Here is a search problem. For Nb7Co6 (R-3m), at which biaxial strain in the (0001) plane does the strain normal to the plane come to -0.93 % within 0.20 %? The runs use PBEsol in Quantum ESPRESSO. Keep in mind that results can be obtained for -2, -1, +1 and +2 % only, so those are the settings we can check.

We start at -2 %. The result is 1.71 %. The current value is too high, and a crystal that is stretched in a plane usually gets thinner across it. Both together point to +1 % as the next setting. Running it gives -0.80 %. That is within the tolerance of the target, so no further runs are needed.